Target: an ionisation energy of 3.0 eV, with a tolerance of 0.1 eV, from a pool of 10 films that contain selenium. We calculate candidates one by one with PBE+D3(BJ) in CP2K 2026.2.

Here is the mean nearest-neighbour distance of each candidate, as found in earlier calculations.

```
candidate         crystal structure                    film  mean nearest-neighbour distance (Å)
AlAgSeS(010)                     Cc                   8.3 Å                               2.3581
ZnCdTeSe(110)                     –  9 Å, Se at the surface                               2.5530
Hg2TeSe(110)                 Pmc2_1                   3.9 Å                               2.6828
ZnCdSeS(11-20)                  R3m                   4.1 Å                               2.3615
Ga2Se3(010)                      Cc                   5.8 Å                               2.3772
RbLuSe2(11-20)                 R-3m                   6.2 Å                               2.8970
BiSb3Te4Se2(010)                 Cm                   4.2 Å                               2.7361
Rb2Se(111)             antifluorite                  13.8 Å                               3.4816
LaBiSe2O(101)                P4/nmm                   7.9 Å                               2.5497
CdSe(10-10)                wurtzite                   3.7 Å                               2.6132
```

Among films that contain selenium, a larger mean nearest-neighbour distance has mostly gone with a lower ionisation energy in earlier results. That guides which candidate we try.

For LaBiSe2O(101), the first candidate, the ionisation energy is 4.2 eV.

Too high, which points to a larger mean nearest-neighbour distance. RbLuSe2(11-20), at 2.8970 Å, gives 3.9 eV.

That is too high, so the next pick has a larger mean nearest-neighbour distance: Rb2Se(111), at 3.4816 Å. It gives 3.0 eV.

That matches the target 3.0 eV within the tolerance, so this is the crystal we wanted.